### Screening crystals that contain palladium for a target maximum zone-centre phonon frequency without LO shift

The task is to find, among 9 crystals that contain palladium, a crystal with a maximum zone-centre phonon frequency without LO shift of 251.12 cm⁻¹, within 4.00 cm⁻¹. Candidates are calculated one at a time with EAM in LAMMPS.

Values of mean nearest-neighbour distance for all candidates are available from previous calculations:

```
candidate	mean nearest-neighbour distance (Å)
Fe2Ni2Pd3Pt (Pmm2)	2.602
Fe2PdPt (Pmmm)	2.618
CoPd6Pt (R-3m)	2.644
AuPd4 (R-3m)	2.754
Co2AgPd (P2/m)	2.676
Pd5Pt (Pmmm)	2.736
Co11Pd3 (P3m1)	2.511
Fe2CoNi4Pd (C2/m)	2.549
Fe2Ni3PdPt2 (Pmm2)	2.554
```

As a guide, earlier data on crystals that contain palladium show that the maximum zone-centre phonon frequency without LO shift is mostly lower for those whose mean nearest-neighbour distance is larger.

The calculation for Pd5Pt, chosen first, gives a maximum zone-centre phonon frequency without LO shift of 211.90 cm⁻¹. Too low. Moving to a smaller mean nearest-neighbour distance, the next candidate is CoPd6Pt (2.644 Å), with a result of 195.06 cm⁻¹. Against the rule of thumb, CoPd6Pt moved the result away from the target. The mean nearest-neighbour distance is therefore not the only factor, and the search goes on. Since the value falls short of the target, a crystal with a smaller mean nearest-neighbour distance is chosen next. This is Co11Pd3, at 2.511 Å, which gives 309.38 cm⁻¹. Drawing a straight line through the two latest results gives a mean nearest-neighbour distance of roughly 2.579 Å. Among the candidates left, Fe2Ni2Pd3Pt (2.602 Å) is closest and gives 248.85 cm⁻¹. This matches the target within the tolerance, so this crystal is the one sought.